Hunting for a particular electron affinity among films with (11-20) faces that contain phosphorus

Here the search runs over 10 films with (11-20) faces that contain phosphorus: the aim is an electron affinity of 3.974 eV, within 0.020 eV, and each candidate is calculated on its own with HSE03 in VASP 6.6.1. The crystal structures had already been relaxed with PBE before these calculations were made. Previous calculations supply the band gap of all the candidates, gathered in the table below.

| candidate | crystal structure | film | band gap (eV) |
|---|---|---|---|
| In2AsP(11-20) | P3m1 | 10.7 Å | 1.45 |
| Al2In2P3N(11-20) | – | 8 Å, N at the surface | 1.38 |
| Al5As3P2(11-20) | R3m | 8.0 Å | 1.75 |
| Al2In2AsP3(11-20) | – | 8 Å, As at the surface | 1.93 |
| Al5As2P3(11-20) | R3m | 7.9 Å | 1.79 |
| AlGa2SbP2(11-20) | P3m1 | 4.1 Å | 2.27 |
| Al5As4P(11-20) | R3m | 4.0 Å | 2.52 |
| Al2In2SbP3(11-20) | – | 8 Å, Sb at the surface | 1.80 |
| Al2AsP(11-20) | R3m | 4.0 Å | 2.64 |
| AlInP2(11-20) | – | 8 Å, P at the surface | 2.00 |

Previous results for films with (11-20) faces that contain phosphorus suggest a useful rule: where the band gap is larger, the electron affinity is mostly smaller. The search makes use of this.

For Al2In2AsP3(11-20), the first crystal calculated, the electron affinity is 3.774 eV.

The last result is too low. Going to a smaller band gap means In2AsP(11-20), with 1.45 eV, and its result is 3.977 eV.

With that result, the search has found its crystal, after two runs.